The task is to find the thickness of a film with (11-20) faces that brings the mean nearest-neighbour distance of WMo2C3 (P-6m2) to 2.054 Å, within 0.003 Å. Each run is a calculation with LDA in the unnamed code. Runs are possible at 4.3, 5.8, 7.2 and 8.6 Å, and at no other setting.

The first run, at 5.8 Å, gives 2.070 Å.
This is too high. One run does not show which way to go. A second run is therefore made at 7.2 Å. It gives 2.093 Å.
The result moved further from the target. The next setting, 4.3 Å, lies on the other side. There the value is 2.055 Å.
That value falls within the tolerance, and the search stops here.

For reference, the runs are listed below in the order in which they were made.

```
thickness (Å),mean nearest-neighbour distance (Å)
5.8,2.070
7.2,2.093
4.3,2.055
```